Searching among crystals of space group P4_2/mnm that contain oxygen for a wanted minimum direct gap

My aim was to find a crystal among 9 crystals of space group P4_2/mnm that contain oxygen with a minimum direct gap of 8.740 eV, allowing a deviation of 0.200 eV. Each candidate was calculated separately with GLLB-SC in GPAW. The crystal structures used here had already been relaxed with PBEsol. The table below lists the mean atomic mass of each candidate, which was already known.

| candidate | mean atomic mass (u) |
|---|---|
| GeO2 | 34.9 |
| MgTa2O6 | 53.6 |
| ZrO2 | 41.1 |
| HfO2 | 70.2 |
| SnO2 | 50.2 |
| SiO2 | 20.0 |
| BeO | 12.5 |
| MgO | 20.2 |
| TiO2 | 26.6 |

Earlier results for crystals of space group P4_2/mnm that contain oxygen show that those with a higher mean atomic mass mostly have a smaller minimum direct gap. I used this to guide my choice. The first candidate I calculated was BeO, and its minimum direct gap came out as 10.937 eV. To bring the result down, I went to GeO2, which has a higher mean atomic mass (34.9 u). Its result was 3.443 eV. A straight line through the last two results puts the target at a mean atomic mass of about 19.1 u. Of the candidates left, SiO2 (20.0 u) comes nearest, and it gave 8.617 eV. This crystal matches the target of 8.740 eV within the tolerance, which ended my search.